This section follows a search for the biaxial strain in the (001) plane that brings the volume per atom of Mg5ZnO6 (Cmmm) to 9.86 Å³, with a tolerance of 0.01 Å³, based on PET-OMat-S runs in UPET. Runs are available at -1, -0.5, 0, +0.5 and +1 % and at no other settings, which means the setting in question can only be one of these.

The search begins at 0 %, where the result is 9.74 Å³. It is known that stretching a crystal usually gives it more volume. With the current value too low, this pointed the search toward +0.5 %, and the run there gave 9.80 Å³.

From a straight line through the last two runs, the target should be reached at about +1.00 %. The next run is therefore made at +1 %, the nearest setting available, and gives 9.86 Å³. Since the value is within the tolerance, the search ends at this run, having used three runs in total.